# Mg2Sn (Fm-3m): setting the shortest interatomic distance by isotropic strain

Goal: find the isotropic strain at which Mg2Sn (Fm-3m) has a shortest interatomic distance of 2.893 Å within 0.006 Å, using PBE calculations in the unnamed code. Sampling is restricted to -3, -2.5, -2, -1.5, -1, -0.5, 0, +0.5, +1, +1.5, +2, +2.5 and +3 %, with nothing in between.

At −2.5 %, the first run gives 2.878 Å. It is known that stretching the lattice lengthens the bonds. With the current value too low, that points to −1.5 %, and the run there gives 2.908 Å. By a linear estimate, the target lies at about −2.00 %. Running at the nearest setting, −2 %, yields 2.893 Å. The target of 2.893 Å is met within the tolerance, and the search is complete after three runs.